The question considered is which of 14 crystals that contain magnesium reaches a minimum direct gap of 0.61 eV, with a tolerance of 0.10 eV. The minimum direct gap is computed candidate by candidate, with PBEsol in Quantum ESPRESSO. Earlier calculations give the following values of volume per atom for the candidates.

```
candidate            volume per atom (Å³)
MgZn2O3 (I4/mmm)                    9.641
MgAg2SiS4 (I-4)                    21.059
Mg2HfTiO6 (Fm-3m)                  11.995
Mg5ZnS6 (C2/m)                     17.102
Mg2ZnO3 (P-3m1)                     9.466
Mg3Sn2O5 (I4/mmm)                  13.878
Mg2CdN2 (P-3m1)                    12.604
CaMgO2 (Pmmn)                      11.503
Mg2SiS4 (spinel)                   18.565
MgCdSn2O6 (R3)                     12.100
MgCd2Se3 (Imm2)                    27.499
MgCd4Te3Se2 (I-4m2)                31.306
Mg2Zn4Te3Se3 (P3m1)                26.510
Mg3TeSeS (P3m1)                    27.059
```

The choice of candidate is guided by earlier results for crystals that contain magnesium: where the volume per atom is larger, the minimum direct gap is mostly smaller.

For CaMgO2, the first crystal calculated, the minimum direct gap is 4.31 eV. To bring the result down, a crystal with a larger volume per atom is chosen, namely MgCd2Se3 at 27.499 Å³, and it yields 1.08 eV. The straight line through the two most recent results reaches the target at a volume per atom of about 29.827 Å³. MgCd4Te3Se2, whose volume per atom of 31.306 Å³ is nearest, yields 0.68 eV. This crystal is the one that was sought, and the search ends here.